The biaxial strain in the (11-20) plane at which TaP (WC type) reaches a target density

Which biaxial strain in the (11-20) plane yields a density of 11.14 g/cm³ (within 0.01 g/cm³) for TaP (WC type)? We answer with r2SCAN calculations in VASP 6.6.1. Only -2.25, -1.5, -0.75 and 0 % are available as settings for the runs.

A first run at -2.25 % returns 11.39 g/cm³. The current result is too high. We use the fact that stretching a crystal usually lowers its density and choose -0.75 % as the next setting. This run gives 11.23 g/cm³. Through the last two results, a straight line hits the target near +0.09 %. At 0 %, the nearest setting we can use, we get 11.13 g/cm³. With this run the target 11.14 g/cm³ is met within the tolerance. The search is complete after three runs.